Which of the films with (100) faces meets an ionisation energy target

Aim: among 8 films with (100) faces, find one with an ionisation energy of 5.39 eV, within 0.10 eV. Candidates are calculated one by one with optB88-vdW in CP2K 2026.2. All structures had been relaxed with PBEsol prior to the calculations. Candidates and their band gap from prior calculations:

| candidate | crystal structure | film | band gap (eV) |
|---|---|---|---|
| Zn5TeSe2S2(100) | Imm2 | 4.0 Å | 1.8 |
| Hf3S2O4(100) | – | 8 Å, S at the surface | 1.6 |
| Hf3Se2O4(100) | – | 8 Å, Se at the surface | 0.9 |
| HfO2(100) | – | 8 Å, O at the surface | 4.1 |
| ZrTiO4(100) | Pmn2_1 | 5.8 Å | 4.1 |
| Sr2ZnAsP(100) | Cmc2_1 | 4.2 Å | 0.2 |
| Si2Ge(100) | C2/m | 11.7 Å, H-capped | 1.1 |
| CsScF4(100) | I-4m2 | 12.2 Å | 5.4 |

The choice of candidate relies on earlier results for films with (100) faces, in which a larger band gap mostly came with a higher ionisation energy.

First candidate: Sr2ZnAsP(100), with an ionisation energy of 3.05 eV.

Since the value is below the target, Zn5TeSe2S2(100) follows, with its larger band gap of 1.8 eV. It gives 5.32 eV.

That matches the target within tolerance. The search ends with this crystal.